We look for the pressure at which the volume per atom of TiMoS4 (P-6m2) equals 17.033 Å³, allowing a tolerance of 0.080 Å³. The answer comes from calculations with PBE+D3(BJ) in GPAW 26.7.0. The runs were limited to 0, 2, 4 and 6 GPa, and any answer has to be chosen from among these settings.

The search starts at 0 GPa, and the value there is 17.732 Å³. The value so far is too high. Since pressure lowers the volume per atom, the next setting to try is 4 GPa, which gives 16.610 Å³. A straight line through the last two runs reaches the target at about 2.5 GPa. The nearest available setting is 2 GPa, which gives 17.088 Å³. This is close enough to 17.033 Å³ to stop, after three runs in total.